### Searching crystals that contain sulfur for a target minimum direct gap

Among 12 crystals that contain sulfur, we look for a minimum direct gap of 0.74 eV, within 0.06 eV. One candidate at a time, HSEsol calculations in VASP 6.6.1 give the minimum direct gap. We relax the crystal structures with PBE+D3(BJ) before these calculations. We start from the mean atomic mass, already known for all candidates:

```
candidate	structure	mean atomic mass (u)
ZrSeS	C2/m	67.4
ZrPtSe2S2	Pm	84.7
ZrSnS4	P2/m	56.4
Bi4Te3S3	Cm	131.5
ScGaS3	P3m1	42.2
Sb2S3	R-3m	67.9
Zr4SeS7	Pm	55.7
Hf2TiSe2S4	P-3m1	76.8
SiSeS	P3m1	46.4
WMoS4	P-6m2	68.0
ZrSeS	P3m1	67.4
WMo3S8	P-6m2	60.7
```

The choice of candidates follows earlier results for crystals that contain sulfur, in which those with a higher mean atomic mass mostly show a smaller minimum direct gap. Our first calculation, for ZrPtSe2S2, yields 1.31 eV. We need a lower result, so we take Bi4Te3S3, with a higher mean atomic mass of 131.5 u. The calculation gives 0.74 eV. So this crystal is the one we look for, found after two runs.